Finding the pressure at which Zr3VO8 (Pm-3m) reaches a given volume per atom

The task is to find the pressure for which the volume per atom of Zr3VO8 (Pm-3m) equals 10.04 Å³, allowing 0.02 Å³. Runs are done with PBEsol in the unnamed code. We are restricted to 0, 2, 4 and 8 GPa. Any other setting cannot be run.

At 0 GPa the result is 10.33 Å³.

The result is too high, and pressure lowers the volume per atom. Moved to 2 GPa accordingly, which gives 10.25 Å³.

A straight line through the last two runs reaches the target at about 7.3 GPa. Nearest available setting is 8 GPa, which gives 10.03 Å³.

That meets the target of 10.04 Å³ within tolerance. No further runs needed.